**Which of the crystals that contain copper has the wanted minimum direct gap?**

Our goal is a minimum direct gap of 2.327 eV, within 0.100 eV, among 12 crystals that contain copper. We compute the minimum direct gap of one candidate after another with HSE06 in the unnamed plane-wave code. The calculations start from crystal structures that r2SCAN has already relaxed. The table lists the mean atomic mass of each candidate, which we already know.

```
candidate    structure  mean atomic mass (u)
Be2InCuS4        I-42m                  40.6
Be2GaCuS4        I-42m                  34.9
AlCuSe2       P6_3/mmc                  62.1
SrCu2O2       I4_1/amd                  49.3
Cu2ZnSnS4          I-4                  54.9
MgCu2SnSe4       I-42m                  73.2
Be2AlCuS4        I-42m                  29.6
CuInS2           I-42d                  60.6
NaGa2CuTe4       I-42m                  92.0
CdCu2SiSeS3         Cm                  55.3
Y2CuPSe2         I-4m2                  71.7
ZnCu2GeTe4         I-4                  96.9
```

For crystals that contain copper, earlier results link a higher mean atomic mass to a smaller minimum direct gap in most cases. We let this steer the search. Our first choice, Be2GaCuS4, yields 3.569 eV. Too high. A higher mean atomic mass should help, so we try CuInS2 (60.6 u) and get 1.201 eV. The last two results, on a straight line, place the target at a mean atomic mass near 48.4 u. SrCu2O2 lies closest with 49.3 u and gives 3.188 eV. Joining the last two results with a straight line, we expect the target near a mean atomic mass of 54.2 u. The nearest candidate left is Cu2ZnSnS4, with 54.9 u. It yields 1.308 eV. With a target of 2.327 eV, the results and the search rule bound the mean atomic mass below by 49.3 u and above by 54.9 u. No untried candidate lies within these bounds, so the search stops after four runs without a result. The closest result is that of SrCu2O2, 3.188 eV.